A search among crystals of space group P3m1 for a given minimum direct gap

Among 9 crystals of space group P3m1, one with a minimum direct gap of 4.0 eV, within 0.1 eV, is sought. Calculations with PBEsol in CP2K 2026.2 are run one candidate at a time.

Earlier calculations give the formation energy of each candidate. The table lists these values.

```json
[
  {"candidate": "MgZn3O4", "formation energy (eV/atom)": -1.71},
  {"candidate": "Zn4Se3S", "formation energy (eV/atom)": -0.70},
  {"candidate": "MgZn3S4", "formation energy (eV/atom)": -0.98},
  {"candidate": "ZrSiC2", "formation energy (eV/atom)": 0.00},
  {"candidate": "BaZn2AsP", "formation energy (eV/atom)": -0.62},
  {"candidate": "MgZn3Se4", "formation energy (eV/atom)": -0.77},
  {"candidate": "Zr2HfPb3O9", "formation energy (eV/atom)": -2.57},
  {"candidate": "Hf3SnO8", "formation energy (eV/atom)": -2.71},
  {"candidate": "Sr3GeSe", "formation energy (eV/atom)": -0.84}
]
```

For crystals of space group P3m1, earlier results link the formation energy and the minimum direct gap. A higher formation energy mostly means a smaller minimum direct gap. The choice of candidates follows this rule.

ZrSiC2 is the first candidate. It gives 0.8 eV. The value falls short of the target. Zr2HfPb3O9, whose formation energy is lower at -2.57 eV/atom, is calculated next. It gives 2.8 eV. The result is below the target. The next choice is Hf3SnO8, with a lower formation energy of -2.71 eV/atom. It gives 4.0 eV. The value fits the target within the tolerance. The search ends after three runs.